# The effective electron mass of crystals that contain yttrium: locating a target value

The question to be answered is which of 11 crystals that contain yttrium has an effective electron mass of 2.0 mₑ, within 0.1 mₑ. The effective electron mass is calculated for one candidate at a time with PBEsol in CP2K. The crystal structures had been relaxed with PBE before these calculations were made.

The minimum direct gap of each candidate is known from earlier calculations and is listed in the table below.

| candidate | structure | minimum direct gap (eV) |
|---|---|---|
| Y2Al3BN6 | P3m1 | 1.7 |
| LuYAl2O6 | P4/mmm | 3.5 |
| LaYSc2O6 | R32 | 3.9 |
| Y2Sc3GaN6 | Cm | 0.7 |
| YSc2AlN4 | I-4m2 | 0.3 |
| LaYNb2O8 | C2 | 3.7 |
| LuYTa2O8 | P2 | 4.4 |
| YAl3B2N6 | P3m1 | 2.5 |
| LaYO3 | Pnma | 4.7 |
| YSc3Al2N6 | C2 | 1.3 |
| YAlN2 | C2/m | 2.0 |

Earlier results for crystals that contain yttrium show a tendency for a larger minimum direct gap to go with a larger effective electron mass, and this tendency guides the search.

The search is begun with Y2Sc3GaN6, for which 0.3 mₑ is obtained. This is too low, so a crystal with a larger minimum direct gap is taken next: LaYSc2O6, whose minimum direct gap is 3.9 eV. It gives 0.8 mₑ. The value lies below the target. A candidate with a larger minimum direct gap is therefore needed, and LaYO3, with 4.7 eV, is calculated, giving 2.0 mₑ. The crystal sought has thus been found, after three runs.